Finding the share of Zn replaced by Mg at which ZnF2 (rutile) reaches a target mean nearest-neighbour distance

In this protocol the share of Zn replaced by Mg is varied until the mean nearest-neighbour distance of ZnF2 (rutile), calculated with PBEsol in VASP, matches 2.0067 Å within 0.0020 Å. The setup permits computations at 0, 25, 50, 75 and 100 %, and no further settings are included in the series.

The search opens with a run at 50 %, which gives 1.9996 Å. Because the value is too low and the direction of the change is not yet known, a second calculation is carried out at 100 %, giving 1.9837 Å.

Drawing a straight line through the two most recent results, we estimate that the target is reached near 28 %. We therefore run at 25 %, the closest available setting, and obtain 2.0070 Å. The target of 2.0067 Å is thus met within the tolerance, which concludes the search.